Among 9 crystals of space group Pm-3m, I look for one whose longitudinal speed of sound is 5.3 km/s within 0.1 km/s. Each candidate gets its own rev-vdW-DF2 calculation in CP2K 2026.2. For each candidate, the volume per atom from earlier calculations is:

| candidate | volume per atom (Å³) |
|---|---|
| Pb4TeS3 | 30.1 |
| Ti3InC | 15.2 |
| Ta3InC | 16.2 |
| Pb4Te3S | 34.1 |
| Sc3GaC | 17.7 |
| Na4HF3 | 12.7 |
| Sc3GaGe | 25.0 |
| Sc3GaSi | 24.1 |
| Sc3InC | 18.6 |

The choice follows what earlier results show for crystals of space group Pm-3m, namely that the longitudinal speed of sound tends to fall as the volume per atom rises.

1. For Sc3InC, the first candidate, the longitudinal speed of sound comes out as 6.8 km/s.
2. Too high, so I move to a larger volume per atom and pick Sc3GaGe (25.0 Å³). The result is 5.3 km/s.

This crystal meets the target, and I end the search.